### Locating a target band gap for Si3SnC4 (Amm2) by scanning the strain along [100] under uniaxial stress

For Si3SnC4 (Amm2), the strain along [100] under uniaxial stress giving a band gap of 0.95 eV within 0.02 eV is sought through PBEsol calculations in GPAW 26.7.0. Within this study, simulations are restricted to -1.6, -0.8, 0, +0.8 and +1.6 %.

At 0 %, the initial calculation yields 0.78 eV. Below target after one run, the search continues at -1.6 %, with a result of 0.59 eV. From a straight line through the two latest results, the target lies near +1.43 %. We use +1.6 %, the closest setting, and obtain 0.95 eV. Agreement with the target of 0.95 eV is within the tolerance, which concludes the search after three runs.